At which share of Ge replaced by Si does the band gap of Ge2AsP (single layer) reach 1.74 eV, within 0.02 eV? I answer this question with PBE calculations in GPAW 26.7.0 with local orbitals. I can only run the calculation at the following settings: 0, 16.7, 50, 83.3 and 100 %.

I begin at 16.7 %, which gives 1.59 eV.

That is too low, and a single run does not tell me which way to go, so I make a second run at 83.3 %. It gives 1.82 eV.

A straight line through the last two runs reaches the target at about 60 %. The nearest setting available is 50 %, which gives 1.74 eV.

With this I have reached 1.74 eV within the tolerance, after three runs in all.